Finding the biaxial strain in the (0001) plane that gives AlGa4InP6 (R3) a chosen strain normal to the plane

What biaxial strain in the (0001) plane brings the strain normal to the plane of AlGa4InP6 (R3) to -0.43 %? We accept anything within 0.09 % and find it with PBEsol calculations in the unnamed plane-wave code. The list of possible settings is short: -2, -1, +1 and +2 %. Nothing outside that list can be run.

First we try +2 %. The result is -0.84 %.

The result is too low. It helps to recall that a crystal that is stretched in a plane usually gets thinner across it. Following that, we try -1 %, which gives 0.46 %.

If we draw a straight line through the last two points, it hits the target near +1.1 %. So we run at +1 %, the closest available setting, and get -0.43 %.

That is within the tolerance of the target, so the search ends here.

For reference, the table collects all of those runs in sequence.

```
strain (%),normal strain (%)
2,-0.84
-1,0.46
1,-0.43
```